## Selection of a crystal from crystals that contain zinc by its effective hole mass

Among 10 crystals that contain zinc, one with an effective hole mass of 0.35 mₑ (within 0.01 mₑ) is sought. Candidates are calculated one after the other with PBEsol in SIESTA. Structural relaxation was done separately with HSE06, and the relaxed structures were used as input. Values of band gap known from earlier calculations are listed below for each candidate:

| candidate | band gap (eV) |
|---|---|
| MgZn3Se4 (Cc) | 1.63 |
| ZnCu2GeS4 (Ama2) | 0.59 |
| ZnSiN2 (Pna2_1) | 3.60 |
| MgZnSe2 (I-42d) | 2.00 |
| MgZn2CdS4 (I-42m) | 2.10 |
| Zn2AlAgSe4 (I-42m) | 1.12 |
| Zn2GaAgSe4 (I-42m) | 0.74 |
| Zn4CdSe3S2 (R3m) | 1.31 |
| ZnAg2SiTe4 (I-4) | 0.72 |
| Zn4AlGaAg2Se8 (Amm2) | 0.91 |

Among crystals that contain zinc, band gap and effective hole mass mostly rise together according to earlier results. This trend was used to pick the next candidate.

For ZnSiN2, taken as the first candidate, 1.12 mₑ is obtained. Too high a value is obtained, so the search moves to a smaller band gap. Zn4AlGaAg2Se8, at 0.91 eV, gives 0.25 mₑ. A linear estimate from the last two results places the target near a band gap of 1.22 eV. The closest remaining candidate is Zn4CdSe3S2, at 1.31 eV, which gives 0.27 mₑ. The value is too low. A candidate with a larger band gap, MgZn3Se4 at 1.63 eV, was calculated next and yields 0.35 mₑ. The result lies within tolerance, so this is the crystal being searched for.